For InP (zinc blende), the isotropic strain is changed until the shortest interatomic distance comes to 2.580 Å, within 0.003 Å. Method: PBE. Program: the unnamed code. Runs are available only at -2.14, -1.36, -1.21 and 0 %.

At -2.14 %, the first run gives 2.525 Å. The value so far is too low. Since stretching the lattice lengthens the bonds, the next setting is -1.36 %. It gives 2.545 Å.

A straight line through the two latest runs meets the target at about +0.01 %. At 0 %, the nearest setting, the run gives 2.580 Å. This is within the tolerance. The search ends.